We seek the biaxial strain in the (001) plane that brings the mean nearest-neighbour distance of SrTl (CsCl type) to 3.484 Å. The tolerance is 0.003 Å. Calculations use PBEsol in VASP 6.6.1. Calculations are available only at -1.2, 0, +1.2 and +2.4 %.

The search begins at +2.4 %, with a result of 3.521 Å.

The value so far is too high. Since stretching a crystal usually moves its atoms apart, the next run uses +1.2 %. It gives 3.503 Å.

A straight line through the last two runs reaches the target at about −0.1 %. The nearest available setting is 0 %. It gives 3.485 Å.

This value is close enough to 3.484 Å. The search is complete after three runs.